## Finding a crystal with a target maximum atomic spin moment among films that contain manganese

The aim is to find, among 12 films that contain manganese, one with a maximum atomic spin moment of 2.75 μB to within 0.06 μB. Each candidate is calculated in turn with PBE in Quantum ESPRESSO.

Known values of the mean nearest-neighbour distance, from earlier calculations, are as follows:

```
candidate,crystal structure,film,mean nearest-neighbour distance (Å)
BaMnO3(11-20),P6_3/mmc,8.6 Å,2.06
MnCoGe(11-20),P6_3/mmc,8.2 Å,2.41
MnZn3(111),Cu3Au type,8.8 Å,2.67
MnCuSb(100),–,"8 Å, Mn at the surface",2.63
Mn3BP2(001),–,"9 Å, B at the surface",2.16
MnFeCoPt(110),P4mm,8.2 Å,2.48
MnAlNi(11-20),P6_3/mmc,4.1 Å,2.50
MnS2(001),Pa-3,5.5 Å,2.24
MnAl2Cu(110),P4/mmm,6.0 Å,2.58
MnAlGe(100),P4/nmm,5.8 Å,2.52
MnGaCo2(110),Heusler,8.1 Å,2.44
CaMn2Pb2(100),I4/mmm,9.0 Å,2.91
```

The choice is guided by earlier results for films that contain manganese: where the mean nearest-neighbour distance is larger, the maximum atomic spin moment is mostly larger as well.

First, MnCuSb(100): the result is 3.70 μB. Since the value is above the target, we turn to MnS2(001), with a smaller mean nearest-neighbour distance of 2.24 Å. It returns 2.75 μB. With this, the crystal that was looked for is found.